The task is to find a biaxial strain in the (0001) plane for VMoTeS3 (P3m1). At that biaxial strain in the (0001) plane, the mean nearest-neighbour distance should be 2.440 Å, within 0.001 Å. Calculations with PBE+D3(BJ) in GPAW 26.7.0 answer this. The settings at which a calculation may be performed are restricted to -1.2, 0, +1.2 and +2.4 %.

At 0 %, the first run yields 2.431 Å. So far the result was too low. It is known that stretching a crystal usually moves its atoms apart. That pointed to +2.4 % as the next setting. The run gave 2.450 Å. The last two runs give a straight line. That line hits the target at roughly +1.1 %. So the next run is at +1.2 %. It yields 2.440 Å. The target is 2.440 Å, and this is within the tolerance. We stop here.